### Biaxial strain in the (10-10) plane needed to reach a target density in SiBPN4 (R3)

At which biaxial strain in the (10-10) plane does the density of SiBPN4 (R3) reach 2.34 g/cm³, within 0.01 g/cm³? This is answered here by calculations with PBEsol+D3 in SIESTA. The data set covers the settings 0, +1.5, +3 and +4.5 % and no others.

The first run, at 0 %, gives 2.51 g/cm³. Because stretching a crystal usually lowers its density, a result that is too high tells us which side to search on. The next run uses +3 % and gives 2.40 g/cm³.

A linear estimate from the last two results puts the target near +4.6 %. We run the closest available setting, +4.5 %, and obtain 2.34 g/cm³. This is close enough to 2.34 g/cm³ to stop, after three runs in total.